**A screen of crystals of space group Imm2 by formation energy**

Which of 12 crystals of space group Imm2 had a formation energy of −0.998 eV/atom, within 0.090 eV/atom? The formation energy was calculated for one candidate at a time with SevenNet-0 in SevenNet.

Earlier calculations had already given the volume per atom of each candidate, as listed below.

```
candidate,volume per atom (Å³)
YSc2In2N5,12.82
Nb2SiS,16.49
ZnHg2Te2S,30.85
Cd3Te2Se,34.16
BaZrAl2O6,11.23
LiAgPdO2,12.76
MgSiO3,8.78
NbCrWN3,10.28
VNiPt,13.05
ZrAu7Pt,18.12
AlGa2As3,23.70
GaIn2AsP2,25.35
```

The choice of candidates drew on a pattern seen earlier in crystals of space group Imm2: where the volume per atom was larger, the formation energy was mostly higher as well.

1. First came Nb2SiS, and its formation energy turned out to be −0.744 eV/atom.
2. Too high, and the search moved to a smaller volume per atom, choosing VNiPt (13.05 Å³), which gave −0.441 eV/atom.
3. With VNiPt, the result drifted away from the target, showing that the volume per atom was not the whole story. The search carried on. Since the value was above the target, MgSiO3 was tried next, with a smaller volume per atom of 8.78 Å³. The result was −2.596 eV/atom.
4. A straight line through the last two results put the target at a volume per atom of about 11.95 Å³. Of the remaining candidates, BaZrAl2O6 came nearest, with 11.23 Å³, and it gave −2.933 eV/atom.
5. The value for BaZrAl2O6 ended up further from the target, so the volume per atom evidently did not settle everything. The search proceeded. Since the value was below the target, YSc2In2N5 was tried next, with a larger volume per atom of 12.82 Å³. The result was −1.027 eV/atom.

This crystal met the target, and the search ended there.